A shear modulus of 31.97 GPa, with a tolerance of 0.70 GPa, is to be found among 10 crystals of space group Pm that contain phosphorus. Each candidate is calculated separately with PET-MAD-S 1.6+D3(BJ) in UPET 0.3.1.

Earlier calculations provide formation energy for all candidates, as summarised below.

| candidate | formation energy (eV/atom) |
|---|---|
| Al10SbAsP8 | -0.63 |
| Ga6SbAsP4 | -0.42 |
| AlIn5P6 | -0.41 |
| Al2In2SbAs2P | -0.39 |
| In3SbAsP | -0.28 |
| Al4AsP3 | -0.68 |
| Al6SbAsP4 | -0.57 |
| Ga4AsP3 | -0.48 |
| Ga2In2SbAsP2 | -0.33 |
| In4AsP3 | -0.35 |

Since earlier results for crystals of space group Pm that contain phosphorus show that a lower shear modulus is mostly found together with a higher formation energy, the candidates were chosen accordingly. The first candidate is In3SbAsP, for which a shear modulus of 24.61 GPa is obtained. To bring the result up, Al2In2SbAs2P was tried, having a lower formation energy of -0.39 eV/atom. It gives 30.47 GPa. From a straight line through the two most recent results, a formation energy of about -0.42 eV/atom is expected to meet the target. Ga6SbAsP4, with -0.42 eV/atom, is nearest among those left and yields 44.48 GPa. Taking the last two results as a straight line, the target corresponds to a formation energy of roughly -0.39 eV/atom. AlIn5P6 (-0.41 eV/atom) is the nearest remaining candidate, and 32.27 GPa is obtained for it. This crystal is thus the one that was sought, found after four runs.